Goal: a volume per atom of 10.02 Å³ (within 0.02 Å³) for WMoN2 (P-6m2), reached by changing the biaxial strain in the (0001) plane. Calculations were done with PBEsol in VASP. Calculations could be set up at -1, 0, +1 and +2 % and at no other settings.

Starting at +1 %, we obtained 10.16 Å³. Because stretching a crystal usually gives it more volume and the last result was too high, the next setting followed directly: −1 %. Its run gave 9.89 Å³. A straight line through the last two runs reached the target at about 0.0 %. The nearest available setting was 0 %, which gave 10.03 Å³. This was close enough to 10.02 Å³, which ended the search after three runs.